**Selecting among crystals of space group P-43m by lattice parameter a**

Calculations with PW91 in GPAW are used to find, among 10 crystals of space group P-43m, one whose lattice parameter a is 6.051 Å within 0.020 Å. Candidates are taken one at a time.

For every candidate, the mean atomic mass is known in advance:

| candidate | mean atomic mass (u) |
|---|---|
| In4SbAs3 | 100.73 |
| K4SnTe4 | 87.28 |
| SiGe4Sn3 | 84.34 |
| Al4SbAs3 | 56.81 |
| Si4Ge3C | 42.78 |
| AlIn3As4 | 83.89 |
| In4As3P | 89.38 |
| Si3Ge4Sn | 61.69 |
| Ga3AlAs4 | 66.98 |
| Al3InAs4 | 61.93 |

Earlier results for crystals of space group P-43m show that those with a higher mean atomic mass mostly have a larger lattice parameter a. This trend, which holds for crystals of space group P-43m, guides the choice of candidates.

The first candidate is In4SbAs3, with a lattice parameter a of 6.284 Å. This is too high, so the next candidate has a lower mean atomic mass: In4As3P, with 89.38 u. It gives 6.115 Å. A straight line through the last two results puts the target at a mean atomic mass of about 85.08 u. Of the candidates left, SiGe4Sn3 comes closest (84.34 u), and it gives 6.047 Å. With 6.047 Å, SiGe4Sn3 meets the target of 6.051 Å, after three runs.